# Finding the strain along [1-100] under uniaxial stress that gives BN (P-6m2) the wanted minimum direct gap

The task here is to find the strain along [1-100] under uniaxial stress at which BN (P-6m2) has a minimum direct gap of 5.000 eV, allowing 0.007 eV either way. The calculations use r2SCAN+rVV10 in VASP 6.6.1. I can only run the calculation at the following settings: 0, +1, +2 and +3 %.

At 0 % the calculation gives 5.090 eV.

Since I began at an extreme setting and the value was too high, every remaining candidate lies on one side of it. I therefore move to +2 % and obtain 5.005 eV.

With this I have reached 5.000 eV within the tolerance, after two runs in all.